### Crystals of space group P4/mmm selected by their Debye temperature

Among 9 crystals of space group P4/mmm, we search for one whose Debye temperature equals 312.1 K to within 10.0 K. Each candidate is calculated in turn with PBEsol in the unnamed code. The mean nearest-neighbour distance of every candidate is already known from earlier calculations and is collected below.

```
candidate	mean nearest-neighbour distance (Å)
TiAlPt2	2.668
Ta5RuW4	2.764
LaAl2SbO6	2.023
ZnCdSn2O4	2.376
Al4Ni3Rh	2.487
Ba6SiGeO2	2.866
MgZrAl2O6	1.951
Ti2NiW	2.646
Al6Ni3PtRu2	2.524
```

Within crystals of space group P4/mmm, earlier results link a larger mean nearest-neighbour distance to a lower Debye temperature in most cases, which offers a guide for the search.

For LaAl2SbO6, the first candidate, the calculated Debye temperature is 668.2 K. Being above the target, this result leads us to TiAlPt2, which has a larger mean nearest-neighbour distance of 2.668 Å. The calculation returns 336.5 K. From a linear estimate based on the last two results, the target should lie at a mean nearest-neighbour distance near 2.715 Å. The nearest remaining candidate, Ta5RuW4 at 2.764 Å, gives 309.4 K. This crystal is therefore the one being looked for, and the search stops.